Here we have 16 crystals that contain tungsten, and we want the one whose formation energy is −0.519 eV/atom, give or take 0.020 eV/atom. The formation energy of each candidate gets calculated with SevenNet-l3i5+D3(BJ) in SevenNet 0.13.0, one after the other.

So we start from what earlier calculations give for the mean nearest-neighbour distance of each candidate:

| candidate | structure | mean nearest-neighbour distance (Å) |
|---|---|---|
| WMoS4 | P-6m2 | 2.406 |
| WMo3S8 | Pm | 2.401 |
| WS2 | R3m | 2.410 |
| W3MoSe2S6 | Cm | 2.425 |
| WSnS4 | P-6m2 | 2.503 |
| WMo3Te2Se6 | Pm | 2.564 |
| WMo2Se3S3 | Cm | 2.447 |
| WMo3Te2SeS5 | Pm | 2.465 |
| WTeSe | P-6m2 | 2.633 |
| W2Mo2SeS7 | P3m1 | 2.418 |
| WSeS | R3m | 2.454 |
| W2Se3S | P-3m1 | 2.497 |
| WMo3Te2S6 | Pm | 2.458 |
| WMo2Se2S4 | Cm | 2.433 |
| WMoS4 | Pmmn | 2.403 |
| WMoTeSe3 | C2/m | 2.565 |

Earlier results for crystals that contain tungsten show that those with a larger mean nearest-neighbour distance mostly have a higher formation energy, so we use that to choose.

First up is WMoS4 (P-6m2), at −0.988 eV/atom.

This undershoots. The search turns to WMo3Te2Se6, whose mean nearest-neighbour distance is larger at 2.564 Å. The result is −0.540 eV/atom.

If the change between the last two results were linear, the target would sit at a mean nearest-neighbour distance of about 2.571 Å. Among those left, WMoTeSe3 is closest at 2.565 Å. It gives −0.515 eV/atom.

So the search is over, since this crystal is the one being looked for.